The search here runs through 11 crystals of space group C2/m, looking for a band gap of 1.73 eV within 0.07 eV. Each candidate is calculated in turn with PBE, using GPAW 26.7.0.

Each candidate's formation energy has been calculated before, and the values are listed below.

| candidate | formation energy (eV/atom) |
|---|---|
| Mg3Zn2Cd3S8 | -0.8428 |
| MnSnS2 | -0.4046 |
| Pt3Te2Se4 | -0.3710 |
| In2Ag3Sn2 | 0.0330 |
| HfCdCu2O4 | -1.6450 |
| BaPd2As2 | -0.7419 |
| Na2LiBi3S6 | -0.7507 |
| MoP2 | -0.5253 |
| In3Ge2 | 0.1506 |
| TaNO | -1.8754 |
| TiSiSn2O8 | -2.1226 |

Among crystals of space group C2/m, a higher formation energy has mostly gone together with a smaller band gap in earlier results, and that pattern guides the search. Starting with BaPd2As2, the calculation gives 0.00 eV. To bring the value up, a crystal with a lower formation energy is chosen: TiSiSn2O8, at -2.1226 eV/atom. It gives 1.69 eV. This crystal fits, and the search ends here.